### Identification of a crystal with a specified mean nearest-neighbour distance among crystals that contain oxygen

The task was to find which of 10 crystals that contain oxygen has a mean nearest-neighbour distance of 2.030 Å, within 0.010 Å. The mean nearest-neighbour distance was calculated for one candidate at a time with MACE-MPA-0+D3(BJ) in MACE. Known values of the mean atomic mass for the candidates are tabulated below.

```
candidate	structure	mean atomic mass (u)
KLiTa2O6	R3	50
MgZnCd2O4	P3m1	47
AlGaCu2O4	C2/m	36
TaNbAl2O8	P2	38
ZnCdSiO4	I2_12_12_1	39
SiGeN2O	P2_1	29
Na2InAgO2	I4mm	50
CdGe2SnO7	C2	44
KLaHfSnO6	P4mm	57
SrTi2PbO6	P4/mmm	49
```

Previous results for crystals that contain oxygen had shown that a higher mean atomic mass was mostly accompanied by a larger mean nearest-neighbour distance, and the next pick was based on this.

ZnCdSiO4 was calculated first. Its mean nearest-neighbour distance came out at 1.776 Å. With the result too low, the search moved to a higher mean atomic mass: KLiTa2O6 (50 u), which gave 2.024 Å. The requirement was met, and no further crystals were examined.